## Determination of the biaxial strain in the (001) plane required for a target in-plane stress in MgW (Cmmm)

The biaxial strain in the (001) plane at which the in-plane stress of MgW (Cmmm) reaches -2.716 GPa, within 0.600 GPa, was determined from PBE calculations performed with CP2K 2026.2. Runs can be performed only at the settings -1.5, -0.75, +0.75 and +1.5 %, and no intermediate values are accessible.

A value of 2.769 GPa resulted from the initial run at +0.75 %. The value obtained so far was too high. Since more stretching needs more tensile stress, the search moved to -1.5 %, which gave -6.237 GPa. From a straight line through the two most recent points, the target is expected at about -0.62 %. The run at -0.75 %, the nearest available setting, yielded -2.997 GPa. Agreement within the tolerance was thereby reached after three runs, and the search was ended.